**A crystal with a given Fermi velocity among crystals that contain bismuth**

Task: find which of 10 crystals that contain bismuth has a Fermi velocity of 6.23 ×10⁵ m/s within 0.20 ×10⁵ m/s, calculating the Fermi velocity with rSCAN in GPAW for one candidate at a time.

The table lists the mean nearest-neighbour distance of every candidate, as known from earlier calculations.

\begin{tabular}{lr}
\hline
candidate & mean nearest-neighbour distance (Å) \\
\hline
BiSb (zinc blende) & 3.078 \\
BiTe (rock salt) & 3.238 \\
PbBi (CsCl type) & 3.445 \\
PbBi (WC type) & 3.465 \\
ScBi (rock salt) & 3.008 \\
PbBi (P4/mmm) & 3.511 \\
Rh2Bi (antifluorite) & 2.676 \\
PtBi (NiAs type) & 2.830 \\
PdBi (NiAs type) & 2.853 \\
BiTe (P6\_3/mmc) & 3.141 \\
\hline
\end{tabular}

Among crystals that contain bismuth, a larger mean nearest-neighbour distance has mostly gone with a higher Fermi velocity in earlier results, and the choice follows this.

The first run, for BiTe (rock salt), gives 11.95 ×10⁵ m/s. Too high. Next is Rh2Bi, whose mean nearest-neighbour distance is smaller (2.676 Å). Result: 6.27 ×10⁵ m/s. The result meets 6.23 ×10⁵ m/s within the tolerance, and this crystal is the one looked for.